How share of Mg replaced by Ca controls the lattice parameter c of Mg4OF6 (P4_2/nmc)

Calculations in CP2K with LDA are used here. They should find the share of Mg replaced by Ca at which Mg4OF6 (P4_2/nmc) reaches a lattice parameter c of 5.16 Å, within 0.03 Å. We may pick from 0, 50, 75 and 100 %. No other setting can be run.

First try: 0 %. This gives 4.86 Å. The first run used the setting at one end of the range. Its result was too low. Only settings on one side remain, so 75 % comes next. It gives 5.26 Å. By a straight line through the last two points, the target lies at about 56 %. The run at 50 %, the nearest setting, gives 5.17 Å. The result matches 5.16 Å within the tolerance. We stop here.